### Worked example: the pressure at which HfTiN2 (P4/mmm) reaches a given volume per atom

Worked exercise: using PET-OMat-S in UPET, determine the pressure for which the volume per atom of HfTiN2 (P4/mmm) equals 10.774 Å³ to within 0.010 Å³. The calculations can be carried out only at the following settings: 0, 2, 4 and 6 GPa.

A first calculation at 4 GPa yields 10.617 Å³. Our value is too low at this stage. Since pressure lowers the volume per atom, the next setting to try is 2 GPa, and it gives 10.698 Å³. Drawing a straight line through the two most recent results, we expect the target near 0.1 GPa. We therefore run at 0 GPa, the closest setting to hand, and obtain 10.780 Å³. This meets the target of 10.774 Å³ within the tolerance, and the search ends after three runs.